WS2 (single layer) with the strain along the line at right angles to a shortest lattice vector under uniaxial stress varied to match a required band gap

For WS2 (single layer), the question was which strain along the line at right angles to a shortest lattice vector under uniaxial stress would bring the band gap to 1.54 eV, within 0.01 eV. Runs with PBE in VASP were made to settle it. The available settings were 0, +0.8, +1.6 and +3.2 %, and no calculations were made between or beyond them.

A first run was made at 0 %. It gave 1.82 eV. With the first run at the end of the available range and its result too high, every remaining candidate lay on one side. We took +1.6 % next and obtained 1.71 eV. Drawing a straight line through the last two results, we estimated the target at about +4.07 %. We ran at +3.2 %, the nearest available setting, and obtained 1.54 eV. The result was close enough to 1.54 eV, within the tolerance, and the search stopped here.